Locating a crystal with a given maximum zone-centre phonon frequency without LO shift among crystals of space group I4/mmm

Which of 11 crystals of space group I4/mmm has a maximum zone-centre phonon frequency without LO shift of 700.9 cm⁻¹, within 20.0 cm⁻¹? This is found by calculations with SevenNet-0 in SevenNet 0.13.0, one candidate at a time. Known values of mean atomic mass are given for all candidates in the following table.

| candidate | mean atomic mass (u) |
|---|---|
| CsRb3I2Br2 | 100.4 |
| Sc2InN3 | 41.1 |
| Al2SeO2 | 33.0 |
| In2Co | 96.2 |
| ScGa2Ni2 | 60.4 |
| Sc3In2N5 | 43.5 |
| MoSi2 | 50.7 |
| Ca2NbO4 | 33.9 |
| Zr2NbO6 | 41.3 |
| HfTi2N3 | 52.7 |
| K2CdH4 | 27.8 |

Earlier results for crystals of space group I4/mmm show that those with a higher mean atomic mass mostly have a lower maximum zone-centre phonon frequency without LO shift. This is used to guide the choice.

For Ca2NbO4, taken first, a maximum zone-centre phonon frequency without LO shift of 627.4 cm⁻¹ is found. The result is too low. A lower mean atomic mass is therefore sought. K2CdH4 is chosen (27.8 u), and it gives 1175.6 cm⁻¹. The target is placed at a mean atomic mass of about 33.1 u by a straight line. The nearest candidate left is Al2SeO2, with 33.0 u. It gives 712.9 cm⁻¹. This crystal is accordingly the one looked for, and no further crystals are examined.